Here I determine the biaxial strain in the (0001) plane at which ScAl2N3 (P3m1) reaches a minimum optical phonon frequency of 124.38 cm⁻¹, within 0.90 cm⁻¹, by calculation with PBEsol in VASP. I can only carry out calculations at -1, 0, +1 and +2 % and at no other setting.

I start at 0 %, which gives 118.08 cm⁻¹. This is too low, and one run does not tell me which way to go, so I try +1 %. It gives 123.85 cm⁻¹. I am now within the tolerance of the target and stop after two runs.